## Crystals that contain tellurium: a search by electronic permittivity

Among 13 crystals that contain tellurium, we want one whose electronic permittivity comes to 6.7, within 0.2. The calculations use PBEsol in Quantum ESPRESSO 7.5, one candidate at a time. Each candidate's band gap is known from earlier calculations, as shown in this table:

| candidate | structure | band gap (eV) |
|---|---|---|
| Mg4Te2SeS | P-42m | 1.686 |
| K2TeCl6 | Fm-3m | 2.361 |
| KTeCN | Pbcm | 2.540 |
| Cs2HgTe | Heusler | 1.734 |
| Be4Te3Se | P-43m | 1.760 |
| MgTe | NiAs type | 0.791 |
| Li2AlGaTe4 | I-4 | 1.634 |
| Be2TeSe | P-4m2 | 1.674 |
| CaMgTe2 | P3m1 | 2.262 |
| Rb2Te | antifluorite | 1.899 |
| LaMg2Te3F | P-6m2 | 1.396 |
| Li2Te | antifluorite | 2.308 |
| KLiTe | P6_3/mmc | 2.392 |

Earlier results tell us something useful about crystals that contain tellurium: when the band gap is larger, the electronic permittivity is mostly lower. This guides which candidate we pick.

For Be2TeSe, the first one we try, the electronic permittivity is 7.0.

That is too high, so next we try a crystal with a larger band gap: Cs2HgTe, whose band gap is 1.734 eV. It gives 6.7.

That is the crystal we wanted. The search ends here.